This search goes through 11 crystals of three elements to find one with a density of 15.66 g/cm³ within 0.20 g/cm³. Candidates are calculated one by one using PET-OMat-S in UPET.

For every candidate, the mean atomic mass is known beforehand and listed here.

| candidate | structure | mean atomic mass (u) |
|---|---|---|
| Ti3NbN4 | I4/mmm | 36.6 |
| Fe3CoNi8 | Pmmm | 58.0 |
| PbZrO3 | I4/mcm | 69.3 |
| K3SeF | Pm-3m | 43.1 |
| AgAu4Pd | P-6m2 | 167.0 |
| Zr3Hf5Si8 | C2 | 86.9 |
| ScGa3C3 | P-6m2 | 41.5 |
| SrZn2As2 | P-3m1 | 73.6 |
| SiGe3Sn6 | Pm | 95.8 |
| FeSeS | P2_12_12 | 55.6 |
| ZrTaSi2 | Pmc2_1 | 82.1 |

Among crystals of three elements, a higher mean atomic mass mostly goes with a higher density, according to earlier results. That helps us decide which candidate to try. First we calculate Fe3CoNi8 and get 8.75 g/cm³. To bring the result up, we choose AgAu4Pd, whose mean atomic mass of 167.0 u is higher. Its result is 15.62 g/cm³. That matches the target within the tolerance, and the search ends with this crystal.